Target: a mean nearest-neighbour distance of 2.418 Å for GaAs (wurtzite), within 0.003 Å. The setting varied is biaxial strain in the (11-20) plane, and each run is carried out with LDA in SIESTA. The workflow supports runs at the following settings only: -3, -1.5, 0, +1.5 and +3 %.

The first run, at 0 %, gives 2.441 Å.

Because stretching a crystal usually moves its atoms apart and the current value is too high, the workflow selects −1.5 % as the next setting. It returns 2.418 Å. That is within the tolerance of the target value, and no further runs are needed.